# Search over pressure for a chosen lattice parameter a of MoTeO6 (P4/mmm)

At which pressure does the lattice parameter a of MoTeO6 (P4/mmm) come to 3.839 Å, within 0.002 Å? This was answered with PET-OMAD-S calculations in UPET 0.3.1. Runs were possible only at 0, 1.5, 3 and 6 GPa.

At 0 GPa, the first run gave 3.852 Å. It is known that pressure usually shortens the lattice parameters. Because the current value was too high, 1.5 GPa was chosen next. It gave 3.840 Å. This was within the tolerance, and the search for 3.839 Å ended after two runs.